Among 11 crystals of space group Cmmm, one with a volume per atom of 11.6 Å³ to within 0.2 Å³ was sought. Candidates were calculated one at a time with r2SCAN in the unnamed code.

The table that follows gives the mean atomic mass of each candidate, known in advance.

| candidate | mean atomic mass (u) |
|---|---|
| SiSn2PbO8 | 50.06 |
| TiNb3O8 | 37.88 |
| SiGeO4 | 27.45 |
| Al4Ni3Ag | 48.98 |
| AlAu | 111.98 |
| NaLaZr2O6 | 44.03 |
| BaSrO4 | 48.16 |
| NaLaHf2O6 | 61.49 |
| NaLaTi2O6 | 35.36 |
| Mn3Cd2Re3Ge4 | 103.23 |
| Na6CuAuO4 | 38.54 |

For crystals of space group Cmmm, earlier results indicate that the volume per atom is mostly larger where the mean atomic mass is higher. This relation was used to choose candidates.

1. Calculation starts with SiGeO4, which gives 8.5 Å³.
2. Since the value is below the target, the next choice is NaLaHf2O6, whose mean atomic mass is higher at 61.49 u. The result is 13.4 Å³.
3. Joining the last two results by a straight line gives an estimated mean atomic mass of about 48.99 u, and Al4Ni3Ag, with 48.98 u, is the closest candidate left. Its result is 12.8 Å³.
4. As the value is above the target, TiNb3O8 is chosen next for its lower mean atomic mass of 37.88 u, and it gives 11.5 Å³.

The search thus ends with this crystal, which meets the target within the tolerance.